This search looks for the biaxial strain in the (111) plane that brings the in-plane stress of AlN (rock salt) to 6.415 GPa within 1.000 GPa, using CP2K 2026.2 with PBE. The set of settings that can be run is fixed to -2, -1, +1 and +2 %.

To begin, we calculate at −1 %. The result is −7.298 GPa.

Running +2 % next gives 12.770 GPa. This setting was chosen because the value was too low and more stretching needs more tensile stress.

Drawing a straight line through the last two points puts the target near +1.0 %. We run at +1 %, the closest setting we can use, and get 6.671 GPa.

That is close enough to 6.415 GPa, and the search ends after three runs.